### Selecting among crystals of three elements a crystal with a prescribed formation energy

Among 11 crystals of three elements, one is sought whose formation energy equals -1.7933 eV/atom within 0.0700 eV/atom. The candidates are calculated one after the other with LDA in CP2K 2026.2.

The mean atomic mass is known for every candidate and is given in the following table.

```
candidate         mean atomic mass (u)
ScPO4 (I4_1/amd)                 23.32
TiAl3N4 (P-43m)                  23.11
Na2CdSe2 (Ibam)                  63.27
CoNiMo2 (Pmmm)                   77.38
K2Sn2O3 (R-3m)                   51.94
MgPbSe2 (P-6m2)                  97.36
ZnSnTe2 (P-4m2)                 109.82
Bi2Te2Se (C2/m)                 150.43
ScAl2N3 (I-4m2)                  23.49
Si2GeSn2 (R3m)                   73.24
MnCdTe2 (R3m)                   105.64
```

Since earlier results for crystals of three elements show that a higher mean atomic mass mostly accompanies a higher formation energy, this relation serves as a guide in choosing among the candidates. The first crystal calculated is ZnSnTe2, with a result of -0.0753 eV/atom. The value is too high. Taking ScAl2N3 next, whose mean atomic mass is 23.49 u and thus lower, gives -1.7636 eV/atom. The result matches the target of -1.7933 eV/atom within the tolerance, so this crystal is the one looked for, found after two runs.